This section records a search among 8 crystals that contain gallium for one with a band gap of 2.56 eV, within 0.03 eV. Each candidate was calculated in turn with HSE06@PBE in GPAW 26.7.0. The crystal structures come from an earlier relaxation with PBE+D3(BJ). For all candidates, the mean atomic mass was known beforehand. It is listed here.

```
candidate	structure	mean atomic mass (u)
GaTlS2	P3m1	84.6
GaIn5Se5S	P3m1	89.2
GaIn3Te2Se2	P3m1	103.4
YGaSe3	P3m1	79.1
AlGa5N6	P-6m2	38.3
GaTe	P6_3mc	98.7
Ga4In4Se7S	P3m1	82.7
Ga2SeS	P2_1/m	62.6
```

I relied on a trend seen in earlier results for crystals that contain gallium: where the mean atomic mass is higher, the band gap mostly falls.

I started with GaIn5Se5S, which gives 0.83 eV. Since the result is too low, the next candidate has a lower mean atomic mass. I chose AlGa5N6 (38.3 u), which gives 2.56 eV. So this is the crystal that the search was meant to find, reached after two runs.